### Which of the crystals of space group I-42m comes closest to the wanted formation energy

This search runs through 14 crystals of space group I-42m to find a formation energy of −2.24 eV/atom, allowing 0.10 eV/atom. Calculations with PBEsol in VASP are done for one crystal at a time.

Earlier calculations give the volume per atom for every candidate. The values are as follows.

```
candidate   volume per atom (Å³)
In4SbAs3                    29.8
Mn2GaAgTe4                  29.8
Cd4TeSeS2                   27.8
Tl2NiPbTe4                  28.4
KNb2BiO6                    12.8
Ga4SbAs3                    24.1
CdAu2SnTe4                  32.5
CaSc2ZrO6                   12.0
K2CaSiO4                    16.1
NaScZr2O6                   12.5
LaYAl2O6                    10.4
NaTi2BiO6                   11.3
Al4SbAs3                    24.4
Cu2HgGeTe4                  28.0
```

For crystals of space group I-42m, earlier results indicate that the formation energy is mostly higher where the volume per atom is larger. This serves as a guide.

The first candidate is NaTi2BiO6. Its formation energy comes out as −2.50 eV/atom.

A value below the target calls for a larger volume per atom. The choice is KNb2BiO6, whose volume per atom is 12.8 Å³, and its result is −2.24 eV/atom.

The target was −2.24 eV/atom. This crystal meets it within the tolerance, so the search stops here.